Take Si5GeSn2 (P3m1). Which strain along [11-20] under uniaxial stress gives it a volume per atom of 24.687 Å³, to within 0.010 Å³? We'll find out by running GFN1-xTB in tblite. The choices are -1, -0.5, 0, +0.5 and +1 %. Those are the only settings we can run.

We start at 0 %. That gives 24.735 Å³. Right now we are too high. Here is the physics: stretching a crystal usually gives it more volume. That points to -1 %. The result is 24.633 Å³. The straight line through the last two results reaches the target near -0.47 %. So next is -0.5 %, the closest we have. That gives 24.686 Å³. Close enough to 24.687 Å³. We can stop.